## The band gap of Si3GeO8 (C2) as a function of biaxial strain in the (001) plane

Problem: determine the biaxial strain in the (001) plane that gives Si3GeO8 (C2) a band gap of 4.310 eV ± 0.008 eV. Method: PBE+D3(BJ), as run in CP2K 2026.2. The structures were not relaxed with the method used here but were obtained earlier with PBE. The setting can take only the values 0, +1.5, +3 and +4.5 %, and each run uses one of these.

A first calculation at 0 % gives 4.417 eV. An extreme setting was used first, and the value it produced is above the target. Because no setting lies further out, the search proceeds inward to +3 %, which gives 4.315 eV. Since this value is within the tolerance, no further run is needed. In total, the search took two runs.